Tuning the lattice parameter c of Hf2Ti3O10 (R-3m) by pressure

A series of SevenNet-l3i5+D3(BJ) calculations in SevenNet 0.13.0 was undertaken to establish the pressure at which the lattice parameter c of Hf2Ti3O10 (R-3m) lies within 0.04 Å of 41.32 Å. Only the settings 0, 5, 10 and 15 GPa are open to calculation in the present work.

The initial run was made at 0 GPa and produced 41.80 Å.

The value obtained so far is too high. Since pressure usually shortens the lattice parameters, the next run was made at 10 GPa, which gives 41.30 Å.

This value agrees with the target of 41.32 Å within the tolerance, and the search ends here.

An interpolation between the runs indicates that a value of exactly 41.32 Å corresponds to roughly 9.60 GPa.